We look for a crystal with a mean nearest-neighbour distance of 1.709 Å, give or take 0.030 Å, among 10 crystals of space group Cm. The calculations use PBE in the unnamed plane-wave code and are done for one candidate at a time.

The mean atomic mass is already known for every candidate, as listed below.

```
candidate,mean atomic mass (u)
Al2AsP,40
Zn3Cd2Se2S3,68
MnFe5Ge2Sn2,72
In4BiSbP2,106
ScBN2,21
MnAlGaFeF10,28
GaB5Sb3As3,59
SiGeN2O,29
YSc2In3N6,51
AlFe3Co,51
```

We can be guided by a trend seen before in crystals of space group Cm: those with a higher mean atomic mass mostly have a larger mean nearest-neighbour distance.

Our first choice is In4BiSbP2, which gives 2.671 Å. We are above the target, so we move to Al2AsP, with a lower mean atomic mass of 40 u. Its result is 2.409 Å. Too high. We therefore choose ScBN2, whose mean atomic mass is lower (21 u), and find 1.709 Å. That matches the target of 1.709 Å, and the search is complete.